# A screen of crystals of space group Pnma by entropy at 298 K

Which of 12 crystals of space group Pnma had an entropy at 298 K of 29.4 J/(K·mol of atoms), within 0.9 J/(K·mol of atoms)? The entropy at 298 K was calculated for one candidate at a time with PET-OMAD-S in UPET.

For each candidate, the mean atomic mass was known beforehand:

| candidate | mean atomic mass (u) |
|---|---|
| NbPdSi | 75.80 |
| CoB | 34.87 |
| HfRuSi | 102.55 |
| HfWSi | 130.14 |
| Sr2Si | 67.78 |
| TaPtSi | 134.71 |
| ZrPdSi | 75.24 |
| MoP | 63.46 |
| TiB | 29.34 |
| ZrNiSi | 59.33 |
| TiSi | 37.98 |
| LuPtSi | 132.71 |

Previous calculations on crystals of space group Pnma had shown a tendency for the entropy at 298 K to be higher when the mean atomic mass was higher. That tendency guided which candidate came next.

The first candidate was TaPtSi, with an entropy at 298 K of 33.0 J/(K·mol of atoms). Since the value was above the target, HfWSi was tried next, with a lower mean atomic mass of 130.14 u. The result was 29.0 J/(K·mol of atoms). That was close enough to 29.4 J/(K·mol of atoms), so this crystal was the one the search had been looking for. It took two runs.